Biaxial strain in the (001) plane as a means of setting the mean nearest-neighbour distance of TiAl2 (Cmmm)

Using VASP at the PBEsol level, we search for the biaxial strain in the (001) plane at which TiAl2 (Cmmm) attains a mean nearest-neighbour distance of 2.659 Å, to within 0.005 Å. No settings other than -3.6, -2.4, -1.2 and 0 % were included in the calculations.

A first run is performed at 0 % and gives 2.711 Å. The result to date is too high. It is established that stretching a crystal usually moves its atoms apart, so the search continues with −1.2 %, for which a value of 2.689 Å is obtained. The last two runs, joined by a straight line, indicate a setting of about −2.8 %. The nearest available choice is −2.4 %, returning 2.668 Å. The last step moved in the right direction but not far enough, so the next run is at −3.6 %, further along. It gives 2.645 Å. Neither of the neighbouring settings −3.6 % and −2.4 % reproduces 2.659 Å within the tolerance, although their results lie on either side of it. The closest value, 2.668 Å, is that of −2.4 %. A linear estimate between the two places the target at about −2.9 %.

All calculations are summarised in the following table, in chronological order.

| strain (%) | mean nearest-neighbour distance (Å) |
|---|---|
| 0 | 2.711 |
| −1.2 | 2.689 |
| −2.4 | 2.668 |
| −3.6 | 2.645 |